The aim is to locate the biaxial strain in the (111) plane for which the minimum direct gap of CdS (zinc blende) comes to 0.937 eV within 0.010 eV, using PBEsol in VASP 6.6.1. Only 0, +1, +2 and +3 % are available as settings for the runs.

A first calculation at +3 % comes out at 0.806 eV. The first run used the setting at the very end of the range, and its result was too low, so the search continued with the settings on the only side left, beginning with +2 %. It gave 0.869 eV.

A linear estimate from the last two results points to roughly +0.9 %. Running at +1 %, the nearest setting to that, gives 0.937 eV. That meets the target within the tolerance, so we can stop here.